Among 11 germanium-doped crystals, one was sought whose maximum gap near the Fermi level came to 1.27 eV, to within 0.10 eV. The candidates were calculated one by one with r2SCAN+rVV10, using the unnamed code.

The distance to the site's neighbours of each candidate was known from earlier calculations and is listed in the following table.

\begin{tabular}{lrrr}
\hline
candidate & crystal structure & defect & mean distance to neighbours (Å) \\
\hline
ScNbO4 & P2/c & Ge-doped, cell of 48 atoms & 1.91 \\
Mg3BN3 & P6\_3/mmc & Ge-doped, cell of 56 atoms & 1.76 \\
Al2PbO4 & Ama2 & Ge-doped, cell of 42 atoms & 1.75 \\
ZnS & P6\_3mc & Ge-doped, cell of 32 atoms & 2.55 \\
Al4TeSeS2 & P3m1 & Ge-doped, cell of 32 atoms & 2.60 \\
CdSiP2 & I-42d & Ge-doped, cell of 40 atoms & 2.58 \\
Bi4Sb2Te9 & C2/m & Ge-doped, cell of 30 atoms & 3.04 \\
LiNbO3 & R3c & Ge-doped, cell of 40 atoms & 2.24 \\
WS2 & P6\_3/mmc & Ge-doped, cell of 24 atoms & 2.62 \\
In2Si2O7 & C2/m & Ge-doped, cell of 33 atoms & 2.11 \\
In2S3 & R-3c & Ge-doped, cell of 30 atoms & 2.72 \\
\hline
\end{tabular}

Among germanium-doped crystals, a larger distance to the site's neighbours had mostly gone with a smaller maximum gap near the Fermi level in earlier results. The choice of candidates followed this trend.

The first crystal calculated was Ge-doped Al4TeSeS2. Its maximum gap near the Fermi level came out at 0.81 eV. As the value was below the target, Ge-doped ZnS was calculated next, having a smaller distance to the site's neighbours, 2.55 Å. It gave 1.32 eV. It was thus the crystal that had been looked for, with a result matching the target of 1.27 eV.